Among 12 films that contain aluminium, one is sought whose ionisation energy equals 5.350 eV to within 0.050 eV. Calculations with PBE+D3 in GPAW 26.7.0 are made for a single candidate at a time. The crystal structures were relaxed beforehand with PBEsol, a different method from the one used for the values here. Earlier calculations give the following values of band gap for the candidates.

```
candidate         crystal structure                    film  band gap (eV)
AlP(11-20)                 wurtzite                  11.6 Å            1.9
SrAl2Si2(11-20)               P-3m1                   8.4 Å            0.4
AlGaInSb3(010)                   Cm                  19.9 Å            0.6
AlGa2As2P(100)                I-4m2                   5.9 Å            0.2
AlAs(110)               zinc blende                  18.1 Å            0.9
AlN(10-10)                 wurtzite                  13.5 Å            2.8
GaAlSb2(11-20)                  R3m                   4.3 Å            1.2
AlHO2(010)                     Pnma                   7.1 Å            4.0
AlGa2P3(11-20)                 P3m1                   7.7 Å            1.3
Al2GaP3(010)                      –  12 Å, P at the surface            1.3
KAlTe2(101)                  I4/mcm                  10.7 Å            1.9
Al3Ga2As3P2(010)                 Cm                   7.9 Å            1.2
```

Earlier results for films that contain aluminium show that those with a larger band gap mostly have a higher ionisation energy, and this guides the choice of candidates.

The search starts with AlN(10-10), which gives 5.659 eV. This is too high, so a crystal with a smaller band gap comes next: AlP(11-20), whose band gap is 1.9 eV. It gives 5.663 eV. Contrary to expectation, AlP(11-20) takes the value further from the target, which shows that the band gap does not determine everything. The search goes on. With the value above the target, a candidate with a smaller band gap is needed, and Al2GaP3(010) (1.3 eV) gives 5.571 eV. The result lies above the target. The next choice, AlAs(110), has a smaller band gap of 0.9 eV and gives 5.323 eV. This crystal is therefore the one being looked for.